The aim is to identify, from 11 crystals that contain aluminium, a crystal whose mean nearest-neighbour distance equals 2.51 Å with a tolerance of 0.03 Å. Candidates are calculated one after another with r2SCAN in VASP. Each candidate is listed below together with its mean atomic mass, which is known beforehand.

| candidate | structure | mean atomic mass (u) |
|---|---|---|
| AlAg | Fd-3m | 67.4 |
| Al2GaAs2P | Imm2 | 50.8 |
| Al6Sb2As3P | Pm | 55.1 |
| AlBAs2 | P-4m2 | 46.9 |
| AlGaTe3 | C2/m | 95.9 |
| Al3Ga2In2P7 | I-4m2 | 47.6 |
| BaTiAl2O6 | R32 | 33.5 |
| AlB5O | C2/m | 13.9 |
| NbAlO4 | P-4m2 | 30.6 |
| AlIn7As8 | Pmm2 | 89.4 |
| Sc2AlGaO6 | R3 | 28.3 |

In the case of crystals that contain aluminium, earlier work shows that a higher mean atomic mass is largely associated with a larger mean nearest-neighbour distance, and the search is steered accordingly.

The first candidate, AlBAs2, gives a mean nearest-neighbour distance of 2.22 Å. The result is below the target, so AlAg, with a higher mean atomic mass of 67.4 u, is calculated next and gives 2.80 Å. A linear estimate based on the two latest results gives a mean atomic mass of about 57.1 u. The closest remaining crystal, Al6Sb2As3P (55.1 u), yields 2.47 Å. The search concludes without identifying a suitable crystal. The data gathered so far, together with the search criterion, place the required mean atomic mass in the range 55.1 u to 67.4 u, yet no candidate still awaiting calculation lies in this range. The nearest value, 2.47 Å, belongs to Al6Sb2As3P.